The target was a band gap of 2.65 eV, within 0.07 eV. The candidates were 10 crystals that contain nitrogen. I calculated one at a time, with PBE in VASP.

Each candidate's mean atomic mass was already available:

```
candidate           mean atomic mass (u)
TiInCN (P4/mmm)                    47.18
NaAuC2N2 (R-3)                     45.33
AlGa3As4N8 (P-4)                   40.49
Hf2W5N7 (C2/m)                     98.16
Sc6Al3InN10 (Amm2)                 30.28
AlGa2B3N6 (P3m1)                   23.57
Sc2AlN3 (C2/c)                     26.49
CaZnIN (R3m)                       61.59
HfTi2N3 (Immm)                     52.71
MgTl2N2 (R-3m)                     92.22
```

Earlier results help here. For crystals that contain nitrogen, those with a higher mean atomic mass mostly show a smaller band gap. So the mean atomic mass guides the search.

First up was TiInCN. The result was 0.00 eV. The result was below the target. So I went to a lower mean atomic mass and chose AlGa2B3N6 (23.57 u). That gave 2.67 eV. That matches 2.65 eV within the tolerance. This is the one. It took two runs.